# Dependence of the mean nearest-neighbour distance of CaCu2O2 (I4_1/amd) on biaxial strain in the (001) plane

A series of PBE calculations with VASP 6.6.1 was used to identify the biaxial strain in the (001) plane at which the mean nearest-neighbour distance of CaCu2O2 (I4_1/amd) comes to 1.949 Å, within 0.001 Å. Calculations are available only at the following settings: -2, -1, 0, +1 and +2 %.

The first run, at 0 %, gives 1.945 Å. This lies below the target. A second run at -2 %, needed to determine the direction of change, yields 1.952 Å. From a linear estimate based on the last two runs, the target should be reached near -1.1 %. The run at -1 %, the nearest available setting, gives 1.948 Å. The tolerance is thus satisfied, and the search terminates after three runs.